At which strain along [001] under uniaxial stress does ZrTiPb2O6 (I4mm) attain a volume per atom of 13.59 Å³ (tolerance 0.01 Å³)? This is addressed with PET-MAD-S 1.6 calculations performed in UPET 0.3.1. Calculations are available only at the following settings: 0, +0.5, +1 and +1.5 %.

The first setting, 0 %, yields 13.55 Å³.

It is known that stretching a crystal usually gives it more volume. As the value so far is too low, the search moves to +0.5 %, which gives 13.59 Å³. With this result inside the tolerance, the search concludes after two runs.